At what strain along [11-20] under uniaxial stress does the transverse strain of SnS2 (P6_3mc) reach 0.23 %, within 0.05 %? We answer this with calculations using HSE06+D3 in VASP. Only the following settings are available for runs: -2, -1, +1 and +2 %.

We begin at -2 % and obtain 0.50 %. The value so far is too high. Since a crystal that is stretched in one direction usually shrinks across it, the next setting should be +1 %. The run at +1 % gives -0.24 %. The linear estimate from the last two runs is about -0.9 %. The nearest setting we can use is -1 %, and it yields 0.26 %. We have reached the target of 0.23 % within the tolerance, which ends the search.